## The pressure at which Cs2HgBiF6 (Fm-3m) reaches a given mean nearest-neighbour distance

The question here is what pressure brings the mean nearest-neighbour distance of Cs2HgBiF6 (Fm-3m) to 2.4689 Å, within 0.0020 Å. Runs with PBEsol in GPAW are used to find it. Within this data set, results can only be looked up at 0, 1, 2, 3 and 4 GPa.

The first run, at 1 GPa, gives 2.4854 Å. We know that pressure usually brings the atoms closer together. With the value so far too high, the next run is placed at 3 GPa. It gives 2.4617 Å.

Drawing a straight line through the last two results puts the target near 2.4 GPa. The closest setting that can be used is 2 GPa, and it gives 2.4729 Å. Between the neighbouring settings 2 GPa and 3 GPa, the result passes through the target of 2.4689 Å. Neither of the two results is within the tolerance, however, so no setting is accepted. The closest result comes from 2 GPa and is 2.4729 Å. A linear estimate places the target at about 2.4 GPa.